# Tuning the film height of Zr2TiS6 (single layer) by strain along the line at right angles to a shortest lattice vector under uniaxial stress

The aim is the strain along the line at right angles to a shortest lattice vector under uniaxial stress that brings the film height of Zr2TiS6 (single layer) to 2.985 Å within 0.004 Å. The calculations use PBEsol in ABINIT 10.8.3. Calculations are available only at -2.4, -1.2, 0, +1.2 and +2.4 %.

The calculation at 0 %, the starting point, gives 2.966 Å. Since the result falls short of the target and the direction of change is not yet known, a second run follows at +2.4 %, yielding 2.920 Å.

A straight line through the two most recent points meets the target near -1.0 %. The run at -1.2 %, the nearest possible setting, yields 2.986 Å. The target of 2.985 Å is thus met within the tolerance, and the search stops here.

The table below lists every run described above, in chronological order.

\begin{tabular}{lr}
\hline
strain (\%) & height (Å) \\
\hline
0 & 2.966 \\
2.4 & 2.920 \\
-1.2 & 2.986 \\
\hline
\end{tabular}